## Progress on finding the biaxial strain in the (0001) plane that gives Mg3ZnO4 (R-3m) the wanted density

The question for this part of the work was at what biaxial strain in the (0001) plane the density of Mg3ZnO4 (R-3m) comes to 4.585 g/cm³, within 0.010 g/cm³. We answered it with rigid-ion Morse calculations in LAMMPS 22 Jul 2025. The set of settings we were able to run comprises -3, -2, -1 and 0 % and nothing else.

The first run, at 0 %, gave 4.464 g/cm³. Since stretching a crystal usually lowers its density, and the value found so far was too low, the search shifted to -2 %, where the result was 4.590 g/cm³. This lies within the tolerance, so the search ended here after two runs.